## Adjusting strain along [0001] under uniaxial stress to reach a target transverse strain in HfTa5C6 (P-3m1)

This search looks for the strain along [0001] under uniaxial stress that brings the transverse strain of HfTa5C6 (P-3m1) to −0.64 % within 0.06 %. All runs use PBEsol in VASP. We can run the calculations at -2.4, -1.2, +1.2 and +2.4 %, and at no other settings.

Starting at −1.2 %, the calculation gives 0.31 %. At present the value is too high. Physics tells us that a crystal that is stretched in one direction usually shrinks across it, so +1.2 % comes next. Its result is −0.30 %. Next, +2.4 % is chosen as the setting nearest to +2.5 %, where a straight line through the last two runs meets the target. It gives −0.60 %. This lies within the tolerance, so the search ends here.